Using HSE06@PBE in GPAW, we calculate the band gap of 9 crystals of space group Cm one at a time until one lies within 0.090 eV of 1.001 eV. Before the calculations, each structure was relaxed using PBEsol.

For guidance we use the mean atomic mass, which is known for all candidates:

```
candidate      mean atomic mass (u)
Si3GeC4                       25.62
Mg5HgTeSe4S                   66.47
As2PN5                        31.36
Si3SnC4                       31.38
AlIn4SbAs5P                   84.47
Al5In2Sb3AsP3                 64.12
Al3Ga3As4P2                   54.31
Al3In2Sb2P3                   64.70
Si3PbC4                       42.44
```

Earlier results for crystals of space group Cm show that those with a higher mean atomic mass mostly have a smaller band gap. This guides the choice of the next candidate.

Starting with Si3PbC4, we get 2.420 eV. Since the value is above the target, the next choice is AlIn4SbAs5P, whose mean atomic mass is higher at 84.47 u. The result is 0.422 eV. The last two results, joined by a straight line, point to a mean atomic mass near 72.29 u. Running Mg5HgTeSe4S, whose mean atomic mass of 66.47 u is the nearest among those left, gives 2.235 eV. This search ends after three runs with no match for the target of 1.001 eV. By the search rule, the mean atomic mass of the wanted crystal should lie between 66.47 u and 84.47 u. No candidate left on the list has a mean atomic mass there. The best result so far was that of AlIn4SbAs5P, at 0.422 eV.